We now ask which of 10 crystals that contain calcium has a maximum zone-centre phonon frequency without LO shift of 164 cm⁻¹, within 20 cm⁻¹. The maximum zone-centre phonon frequency without LO shift is calculated with SevenNet-0 in SevenNet, one candidate at a time. The following table gives the bulk modulus for each candidate, as obtained in earlier calculations.

| candidate | structure | bulk modulus (GPa) |
|---|---|---|
| SrCa6Pb | P4/mmm | 17.69 |
| Ca2SO | P4/mmm | 67.25 |
| Ca2MgSO6 | Fm-3m | 159.81 |
| SrCa6Si | P4/mmm | 16.71 |
| CaLaBi | I4/mmm | 32.63 |
| Ca2ZnCl2O2 | I4/mmm | 62.69 |
| SrCaCo8Sn4 | I422 | 81.57 |
| BaCaHf2O6 | Pmm2 | 145.82 |
| SrCaTa2O6 | Amm2 | 128.51 |
| CaIn2SbP | P6_3mc | 38.90 |

Earlier results for crystals that contain calcium show that those with a higher bulk modulus mostly have a higher maximum zone-centre phonon frequency without LO shift. We use this to guide the choice of candidates. We start the search with Ca2MgSO6 and obtain 969 cm⁻¹. This is too high, so we turn to a crystal with a lower bulk modulus: SrCa6Pb, whose bulk modulus is 17.69 GPa. It gives 155 cm⁻¹. Since this falls within the tolerance, this crystal is the answer, found after two runs.